Among 10 crystals that contain aluminium, we seek a band gap of 1.0 eV, within 0.1 eV. Each trial is one HSE06 calculation in VASP 6.6.1. A separate method, r2SCAN, was used to relax the structures first. Known beforehand is the mean atomic mass of every candidate:

```
candidate    structure  mean atomic mass (u)
AlIn5Sb2As4       Pmm2                    95
AlGa2InSb4        Pmm2                    96
GaAl3As4            Pm                    56
AlIn2P2N          P3m1                    55
Sc3AlN4           Pmmm                    27
AlAuS2        P6_3/mmc                    72
Sc3Al3Ga2N8         Pm                    29
KAlC2O6            R-3                    19
Sr2NbAlO6       P4/mmm                    39
AlIn5Sb6          P3m1                   111
```

Earlier results for crystals that contain aluminium show mean atomic mass and band gap mostly moving in opposite directions: a higher mean atomic mass, a smaller band gap. The next candidate is chosen accordingly. Calculating AlIn5Sb6 first yields a band gap of 0.6 eV. To bring the value up, we choose a lower mean atomic mass. AlGa2InSb4 has 96 u and gives 1.0 eV. The search ends here: this crystal is the one sought, after two runs.